The task was to find which of 10 crystals that contain aluminium had a mean nearest-neighbour distance of 2.404 Å, within 0.030 Å. The mean nearest-neighbour distance was calculated with PBEsol+D3 in SIESTA for one candidate at a time.

Before the search began, the mean atomic mass of each candidate was known. It is given below.

```
candidate	structure	mean atomic mass (u)
Al2O3	R-3	20.39
HgAl2Se4	I-4	81.49
AlInAs2	R3m	72.91
Al5InN6	P31m	27.81
AlN	zinc blende	20.49
AlGaO3	R-3	28.94
AlGa2In3N6	Cm	49.58
AlIn4SbAs3P	P1	86.38
AlInAs2	P-4m2	72.91
AlGa2As3	P3m1	65.20
```

Earlier results showed a trend for crystals that contain aluminium: those with a higher mean atomic mass mostly had a larger mean nearest-neighbour distance. This guided which candidate was tried.

The first calculation was for Al5InN6, and the result was 1.906 Å. Because the result was too low, the search turned to a higher mean atomic mass. AlInAs2 (R3m), with a mean atomic mass of 72.91 u, gave 2.500 Å. A linear estimate from the last two results placed the target at a mean atomic mass of about 65.62 u. The nearest candidate left was AlGa2As3 (65.20 u), which gave 2.452 Å. A linear estimate based on the last two results gave a mean atomic mass of about 57.49 u. The closest remaining candidate, AlGa2In3N6 at 49.58 u, gave 1.968 Å. The search was stopped because no untried candidate had a mean atomic mass between 49.58 u and 65.20 u, which was the range where the results and the search rule placed the wanted crystal. The nearest value found was 2.452 Å, for AlGa2As3.